We want to find, among 16 crystals that contain yttrium, one with a band gap of 0.91 eV give or take 0.20 eV. Each candidate is calculated in turn using GPAW 26.7.0 with revPBE. The structures used here were relaxed beforehand with PBEsol. The table below lists the mean atomic mass of each candidate, which is already known.

\begin{tabular}{lrr}
\hline
candidate & structure & mean atomic mass (u) \\
\hline
YScInN3 & I4mm & 48.45 \\
Y8Bi3SbS6 & P-6m2 & 91.79 \\
Y6AlGaN8 & P3m1 & 46.39 \\
CaY2Se4 & P2/m & 76.25 \\
Y2Si2O7 & C2/m & 31.45 \\
RbYS2 & R-3m & 59.62 \\
YAlGaN3 & P1 & 37.94 \\
YIn2BiO6 & P-3m1 & 62.35 \\
YTiGe & P4/nmm & 69.80 \\
LaYO3 & P3m1 & 55.16 \\
LuYAl2O6 & P-3m1 & 41.38 \\
Y6TaNbO14 & C2/m & 46.88 \\
CaY2Te3Se & Pm & 97.09 \\
Y2FeCo3B4 & C222 & 45.37 \\
CaY2TeSe3 & Pm & 83.20 \\
YScAl2O6 & P4/mmm & 28.38 \\
\hline
\end{tabular}

Among crystals that contain yttrium, a higher mean atomic mass has mostly gone with a smaller band gap in earlier results, and the search uses this to choose candidates. We start with CaY2Se4, which gives 1.15 eV. Above target. Going to a higher mean atomic mass, we calculate CaY2TeSe3 (83.20 u) and get 1.04 eV. Since the value is within the tolerance, this is the crystal the search was meant to find.